I looked for the pressure that gives GeO2 (P3_221) a lattice parameter a of 4.760 Å, allowing 0.010 Å either way. The calculations use PBEsol in GPAW 26.7.0. The available runs cover 0, 1.5, 3 and 4.5 GPa and nothing in between.

The run at 3 GPa comes out at 4.828 Å.

With the value too high, I used what is known from physics: pressure usually shortens the lattice parameters. That pointed me to 4.5 GPa, and the run gave 4.765 Å. This lies close enough to the target of 4.760 Å, and I stopped after two runs.